Our goal is a transverse speed of sound of 2.9 km/s, within 0.1 km/s, among 9 crystals of four elements. We run MACE-MPA-0 in MACE 0.3.16 on one candidate at a time.

From earlier calculations we already know the mean nearest-neighbour distance of every candidate. The values are collected here:

```
candidate,structure,mean nearest-neighbour distance (Å)
PdPt3SiGe3,Pm,2.49
InCuSi2O6,R3,1.85
Sr2ZrRuO6,P4/mmm,2.18
SiGe2SnO8,P-1,1.86
Sc3Hf3FeTe2,Amm2,2.78
NbAlWC,P6_3mc,2.29
Ti2Nb2MoC5,R-3m,2.20
CaMgSn2O6,R3,2.10
Al4Ga2As5P,Cm,2.45
```

Earlier results for crystals of four elements show that those with a larger mean nearest-neighbour distance mostly have a lower transverse speed of sound. We use this to guide the choice.

Our first candidate, Sc3Hf3FeTe2, gives a transverse speed of sound of 2.1 km/s. Too low. We pick PdPt3SiGe3, whose mean nearest-neighbour distance is smaller at 2.49 Å, and obtain 2.0 km/s. The result for PdPt3SiGe3 breaks the rule of thumb, a reminder that the mean nearest-neighbour distance is not the only factor. The search continues. We are below the target. The next crystal, Ti2Nb2MoC5, has a smaller mean nearest-neighbour distance (2.20 Å) and gives 5.1 km/s. Drawing a straight line through the last two points, we expect the target near a mean nearest-neighbour distance of 2.41 Å. We pick Al4Ga2As5P (2.45 Å), the nearest remaining, and get 3.0 km/s. This is the crystal we were looking for, so the search stops here.